Question: which of 8 crystals of space group P-6m2 reaches a density of 8.7 g/cm³, within 0.4 g/cm³? Candidates are taken one by one and calculated with PBEsol in VASP. The table below gives the known mean atomic mass of each candidate.

| candidate | mean atomic mass (u) |
|---|---|
| Sc5InN6 | 35.30 |
| TaNb2N3 | 68.13 |
| KZnInH6 | 25.04 |
| NbVPC | 46.71 |
| Hf2W2CN3 | 97.34 |
| W2SiB | 101.64 |
| CoNi2Cu | 59.97 |
| Sc2CO | 29.48 |

For crystals of space group P-6m2, earlier results suggest that mean atomic mass and density rise together: a higher mean atomic mass usually means a higher density. This is how the candidates are chosen.

Candidate 1 is TaNb2N3. The calculation gives 10.6 g/cm³.

Since the value lies above the target, we take CoNi2Cu, whose mean atomic mass is lower at 59.97 u. Its result is 9.4 g/cm³.

The linear estimate from the last two results is a mean atomic mass of about 55.21 u. The closest remaining candidate is NbVPC (46.71 u). It gives 6.4 g/cm³.

No crystal was found. Over three runs, the results narrowed the expected mean atomic mass to the range from 46.71 u to 59.97 u, and the rule used for the search points to the same range. None of the remaining candidates has a mean atomic mass there. CoNi2Cu came closest, with 9.4 g/cm³.